The target is a Fermi velocity of 7.824 ×10⁵ m/s for CoSi2 (fluorite), with a tolerance of 0.020 ×10⁵ m/s, and the setting to be varied is the pressure. The calculations are done with LDA in SIESTA. For this question, the available settings are 0, 3, 6 and 12 GPa. Runs at any setting in between cannot be made.

Starting at 0 GPa, the calculation returns 7.648 ×10⁵ m/s. With the first run at an extreme setting and its value too low, all remaining choices lay on one side. Of these, 3 GPa was taken next. Its result was 7.734 ×10⁵ m/s.

Drawing a straight line through the last two runs places the target near 6.1 GPa. The closest setting that can be used is 6 GPa, and there the result is 7.818 ×10⁵ m/s. This result lies close enough to the target, so no further runs are needed.